Which of the 12 crystals that contain fluorine has a band gap of 3.6 eV, give or take 0.2 eV? I checked one candidate at a time with PBEsol calculations in Elk 10.4.9. All structures had been relaxed beforehand with r2SCAN. The mean atomic mass was already known for every candidate, as listed below.

```
candidate	structure	mean atomic mass (u)
LiF	rock salt	13.0
CdF2	fluorite	50.1
RbCdF3	cubic perovskite	51.0
RbZnF3	cubic perovskite	41.6
CaF2	fluorite	26.0
MgF2	rutile	20.8
NaF	rock salt	21.0
RbCaF3	cubic perovskite	36.5
Ba2HI2F	P-4m2	91.4
RbMgF3	cubic perovskite	33.4
BaIF	P4/nmm	94.4
RbWN2F	P4/mmm	63.3
```

Among crystals that contain fluorine, a higher mean atomic mass has mostly gone with a smaller band gap in earlier results. That steered which candidate I picked next. Starting with CaF2, I got a band gap of 7.1 eV. Too high, so I picked RbWN2F, whose mean atomic mass of 63.3 u is higher. Its result was 0.0 eV. A linear estimate from the last two results gives a mean atomic mass of about 44.4 u. The nearest candidate still left was RbZnF3 (41.6 u), which gave 3.7 eV. This one fits, and the search ended after three runs.